For CsBr (CsCl type), the pressure is sought at which the mean nearest-neighbour distance equals 3.607 Å within 0.010 Å. The search uses PET-MAD-S 1.6 as implemented in UPET 0.3.1. Calculations can be run only at the following settings: 0, 1.5, 3 and 6 GPa.

The search begins at 0 GPa, where the value is 3.745 Å. It is known that pressure usually brings the atoms closer together. With the present value too high, the search therefore moves to 3 GPa, which returns 3.570 Å. The runs at 0 GPa and 3 GPa now bracket the target. A run at the intermediate setting 1.5 GPa gives 3.637 Å. The search ends without a match. Settings 1.5 GPa and 3 GPa are neighbours, and their results bracket the target of 3.607 Å, yet both fall outside the tolerance. Of the two, 1.5 GPa comes closest, with 3.637 Å, and linear interpolation puts the target at roughly 2.2 GPa.